Uniaxial stress of Y2C (R-3m) as a function of strain along [0001] under uniaxial stress

Using PBE in VASP 6.6.1, runs at several settings of the strain along [0001] under uniaxial stress are made until the uniaxial stress of Y2C (R-3m) lies within 0.30 GPa of 2.51 GPa. The available settings are limited to -3, -1.5, +1.5 and +3 %.

At +1.5 %, the first run yields 1.38 GPa. So far the value is too low. The next setting, +3 %, is chosen on the side indicated by the fact that more stretching needs more tensile stress, and it gives 2.59 GPa. At +3 %, with 2.59 GPa, the result lies within the tolerance, and the search ends after two runs. By interpolation, the setting for exactly 2.51 GPa is about +2.90 %.